The question is at which strain along [001] under uniaxial stress the uniaxial stress of GaAlN2 (P-4m2) reaches -4.938 GPa, within 0.500 GPa. Calculations with PBE in VASP answer it. Only the settings -3, -1.5, +1.5 and +3 % are available for runs.

Run 1: +3 %. Result: 5.483 GPa.

The last result was too high. It follows from physics that more stretching needs more tensile stress. The search accordingly proceeds to +1.5 %. The run gives 2.631 GPa.

By a straight line through the last two points, the target lies near -2.5 %. -3 % is the nearest setting available. It yields -4.628 GPa.

The condition is fulfilled. No further runs are needed.